**Finding a crystal with a target formation energy among crystals of space group Imm2**

Which of 13 crystals of space group Imm2 has a formation energy of -1.0365 eV/atom, within 0.0500 eV/atom? We calculate the formation energy of one candidate at a time with PET-MAD-S 1.6+D3(BJ) in UPET.

Earlier calculations already give the volume per atom of each candidate, listed below.

| candidate | volume per atom (Å³) |
|---|---|
| Y2Sc3Al2N7 | 11.39 |
| Ta2Nb4AsP5 | 15.88 |
| Zn5TeSeS3 | 21.50 |
| Zn4CdSe4S | 22.79 |
| Ga3SbAsP | 23.42 |
| Y2Sc3Ga2N7 | 11.70 |
| Y2Sc3In2N7 | 12.54 |
| Al4GaP5 | 20.18 |
| AlIn4Sb5 | 33.24 |
| ScAlInN3 | 10.62 |
| Al3Sb2As | 26.77 |
| Zn3SeS2 | 20.25 |
| ZrHfGa2P4F2 | 18.68 |

The search draws on a trend in earlier results for crystals of space group Imm2. Those with a larger volume per atom mostly show a higher formation energy.

The search starts with Ga3SbAsP. Its formation energy is -0.3471 eV/atom.

To bring the value down, we try Ta2Nb4AsP5, with a volume per atom of 15.88 Å³, which is smaller. It returns -1.0582 eV/atom.

That matches the target of -1.0365 eV/atom, and the search ends after two runs.